Target: a mean nearest-neighbour distance of 2.642 Å, within 0.009 Å, among 8 crystals of four elements. Calculations run one candidate at a time, with rev-vdW-DF2 in Quantum ESPRESSO 7.5. Candidates with their known mean atomic mass:

```
candidate   structure  mean atomic mass (u)
LiTaAuCl6          R3                 66.40
WMoTe2Se2       P-6m2                115.49
TaNbW2S8        P-6m2                 74.83
GaGe2SbTe5       P3m1                108.30
TaWMo2Se8        P3m1                 99.04
ReSnSe2S2        P3m1                 87.83
TaPtTe2Se2       P3m1                131.53
AlInB2N4         P3m1                 27.43
```

In crystals of four elements, mean atomic mass is a useful guide, since earlier results mostly pair a higher mean atomic mass with a larger mean nearest-neighbour distance.

1. TaNbW2S8 is calculated first and gives 2.446 Å.
2. To raise the result, the next crystal has a higher mean atomic mass: TaWMo2Se8, at 99.04 u. Its calculation gives 2.551 Å.
3. The last two results give a linear estimate of about 120.02 u for the mean atomic mass. Among the remaining crystals WMoTe2Se2 is closest, at 115.49 u. It gives 2.646 Å.

Found after three runs: this crystal is within the tolerance of the target value.